**Finding the biaxial strain in the (0001) plane that gives CaCd2As2 (P-3m1) a chosen density**

This section looks for the biaxial strain in the (0001) plane at which the density of CaCd2As2 (P-3m1) comes to 5.609 g/cm³ (to within 0.006 g/cm³). The calculations use PBE in GPAW 26.7.0. Runs are possible at -1.5, -1, -0.5 and 0 % and at no other settings.

Starting at 0 %, we obtain 5.574 g/cm³. The current value is too low. It is known that stretching a crystal usually lowers its density, so the appropriate next step is -0.5 %, for which the value is 5.611 g/cm³.

Since this is close enough to 5.609 g/cm³, the search ends at this point. An interpolation between the runs puts the point of exactly 5.609 g/cm³ at roughly -0.473 %.